## Finding the biaxial strain in the (100) plane at which Al3GaO6 (Cm) reaches a target minimum direct gap

For Al3GaO6 (Cm), the biaxial strain in the (100) plane is sought at which the minimum direct gap comes to 3.776 eV, with a tolerance of 0.010 eV. Each run is a PBE calculation in VASP. Calculations are available only at -2, -1, 0, +1 and +2 %.

The search starts at −1 %, where the result is 3.951 eV. The result lies above the target. To find out which way to move, a second run is made at 0 %, giving 3.889 eV. From a linear estimate through the last two points, the target lies at about +1.8 %. The next run therefore uses +2 % and gives 3.749 eV. Since the results at 0 % and +2 % bracket the target, +1 % is chosen next. The value there is 3.822 eV. The neighbouring settings +1 % and +2 % give results on either side of 3.776 eV, both outside the tolerance. No setting in the search satisfies it. The best available is +2 %, with 3.749 eV, while a linear estimate puts the target at about +1.6 %.